Find the biaxial strain in the (001) plane that brings the volume per atom of Zn2Al5 (C2/m) to 15.913 Å³ within 0.040 Å³. Calculations use r2SCAN in the unnamed code. We may carry out runs at -3, -1.5, 0, +1.5 and +3 % and at no intermediate or additional settings.

Starting at −1.5 %, the calculation gives 15.404 Å³. So far the result is too low, and stretching a crystal usually gives it more volume. This points to +1.5 %, where we obtain 15.920 Å³. This falls within the tolerance, which ends the search.